Matching a target minimum direct gap within a set of crystals that contain lead

Suppose we need a crystal with a minimum direct gap of 2.7 eV, within 0.1 eV, and we have 12 crystals that contain lead to choose from. The minimum direct gap is calculated with PBE in VASP, one candidate at a time. The table below lists the formation energy of all candidates, taken from calculations done earlier.

| candidate | structure | formation energy (eV/atom) |
|---|---|---|
| Ca2ZrPbO6 | Fm-3m | −2.31 |
| CaAl4PbSe8 | P422 | −1.00 |
| Tl2SnPbICl5 | Pmmm | −0.94 |
| HgPb3Se2S2 | Cm | −0.37 |
| Ba2Sn3PbO9 | P4/mmm | −1.91 |
| LaNbPb2O6 | C2/m | −2.27 |
| SiPbO3 | R32 | −1.60 |
| Pb4SeS3 | Pm-3m | −0.53 |
| ZnHgPb6Se8 | P2/m | −0.48 |
| WSi2PbO8 | Pm | −2.01 |
| CaZr8Pb7O24 | Pm-3m | −2.55 |
| HgSnPb4Te6 | P-3m1 | −0.31 |

To choose among the candidates, we rely on earlier results for crystals that contain lead. In those, a higher formation energy has mostly been accompanied by a smaller minimum direct gap.

The first candidate is HgSnPb4Te6, and the calculation gives a minimum direct gap of 0.6 eV. To bring the value up toward the target, we pick a crystal with a lower formation energy, namely Ca2ZrPbO6 with −2.31 eV/atom. It yields 2.7 eV. This crystal therefore meets the target of 2.7 eV within the tolerance, and the search stops after two runs.